## Finding the strain along [100] under uniaxial stress at which Cd2Ge2AsP3 (C2) reaches a set volume per atom

At which strain along [100] under uniaxial stress does the volume per atom of Cd2Ge2AsP3 (C2) come to 23.572 Å³? The tolerance is 0.020 Å³. Runs are done with vdW-DF-cx in SIESTA 5.4.2. The available settings are -2, -1, 0, +1 and +2 %. No others can be run.

Starting point: 0 %. Result: 23.400 Å³. Stretching a crystal usually gives it more volume. The value so far is too low. So +1 % is tried next. It gives 23.486 Å³.

By a straight line through the last two results, the target lies near +2.0 %. +2 % is the closest setting available. It yields 23.577 Å³. This is close enough. The search is complete after three runs.